Share of Zn replaced by Mg required for a given lattice parameter c in Zn3HgSe2S2 (Amm2)

Task: find the share of Zn replaced by Mg at which Zn3HgSe2S2 (Amm2) has a lattice parameter c of 11.778 Å (tolerance 0.020 Å). Calculations are run with MACE-MPA-0 in MACE 0.3.16. Only the settings 0, 33.3, 66.7, 83.3 and 100 % are available for calculation.

The search begins at 33.3 %, which gives 11.628 Å. Too low, but one run does not show which way to go. At 83.3 %, 11.814 Å is obtained. The linear estimate is about 74 %. Nearest setting: 66.7 %. Result: 11.714 Å. The target of 11.778 Å is bracketed by the results for 66.7 % and 83.3 %, and these settings are neighbours, but both results are outside the tolerance. The search therefore ends without a setting. The closest result is 11.814 Å, obtained with 83.3 %. A straight line between the two results gives about 77 %.